**Searching crystals of space group R-3m for a chosen Young's modulus**

Task: pick out, from 11 crystals of space group R-3m, one with a Young's modulus of 177.9 GPa (within 6.0 GPa). The Young's modulus comes from PBEsol runs in VASP 6.6.1, one crystal per run. The table shows the volume per atom for every candidate, taken from earlier calculations.

```
candidate,volume per atom (Å³)
NiRuSi4,13.905
HgCN2,13.934
LaTlSe2,30.793
K3Cu3P2,22.488
SiGe5N8,9.659
NaSbTe2,30.878
NaAsSe2,22.652
Ba2SbCl,38.070
SrMgS2,21.740
AlSbN2,11.580
Ni2PtSi4,13.500
```

Earlier work on crystals of space group R-3m helps here. In those crystals, the Young's modulus mostly falls as the volume per atom rises. So we pick candidates accordingly.

We begin with HgCN2. It gives 33.6 GPa.

Too low. The next candidate should have a smaller volume per atom. We take SiGe5N8 (9.659 Å³), which gives 432.3 GPa.

Drawing a straight line through the last two results suggests a volume per atom of about 12.387 Å³. Next is AlSbN2, which comes nearest with 11.580 Å³. It returns 175.4 GPa.

That matches 177.9 GPa. The search ends after three runs.